This part of the data set looks for a crystal among 8 crystals of space group P6_3mc whose volume per atom is 10.373 Å³, to within 0.600 Å³. Candidates are calculated one after the other with PBE+D3 in VASP.

Before any calculation of the target property, the mean atomic mass of every candidate was already available, as listed below.

| candidate | mean atomic mass (u) |
|---|---|
| SiC | 20 |
| GaInSe2 | 86 |
| MgZn2O3 | 34 |
| BiTeCl | 124 |
| LiAlPI | 48 |
| ZnS | 49 |
| GaInS2 | 62 |
| CdS | 72 |

Since earlier results for crystals of space group P6_3mc show that those with a higher mean atomic mass mostly also have a larger volume per atom, the mean atomic mass served as a guide in choosing the next candidate.

The search begins with GaInS2, and the calculation gives 24.250 Å³. That result is too high, so the next candidate is a crystal with a lower mean atomic mass: SiC, whose mean atomic mass is 20 u. It gives 10.395 Å³. That result matches the target of 10.373 Å³, so this crystal is the one that was sought.